## Matching a prescribed ionisation energy within films that contain tellurium

This section identifies which of 12 films that contain tellurium has an ionisation energy of 4.95 eV, within 0.05 eV. The ionisation energy is calculated for one candidate at a time with r2SCAN in VASP. The crystal structures were relaxed beforehand with PBE. From earlier calculations, the candidates have the following values of band gap.

| candidate | crystal structure | film | band gap (eV) |
|---|---|---|---|
| SnPbTeS(11-20) | R3m | 8.8 Å | 1.16 |
| ZnTe(11-20) | wurtzite | 10.9 Å | 2.35 |
| Pb3TeSe2(010) | C2/m | 20.2 Å | 0.64 |
| Bi2TeO2(101) | I4/mmm | 3.8 Å | 1.15 |
| GeTe(11-20) | R3m | 12.7 Å | 0.82 |
| Ge3TeSeS(010) | Cm | 6.0 Å | 0.73 |
| PbTe(110) | rock salt | 9.3 Å | 1.21 |
| Cs2TeCl6(111) | Fm-3m | 12.5 Å | 3.06 |
| MgTe(10-10) | wurtzite | 16.0 Å | 2.98 |
| HgTe(110) | zinc blende | 11.8 Å | 0.56 |
| Zn2Hg3Te4Se(010) | Cm | 9.0 Å | 1.17 |
| Cd5Te3S2(110) | – | 12 Å, S at the surface | 1.19 |

The choice of candidates rests on a trend seen in earlier results for films that contain tellurium, where a larger band gap mostly comes with a higher ionisation energy.

Bi2TeO2(101) is taken first and gives 4.84 eV. This is too low, so a crystal with a larger band gap is taken next: PbTe(110), whose band gap is 1.21 eV. It gives 4.98 eV. This crystal is therefore the one sought, and the search ends.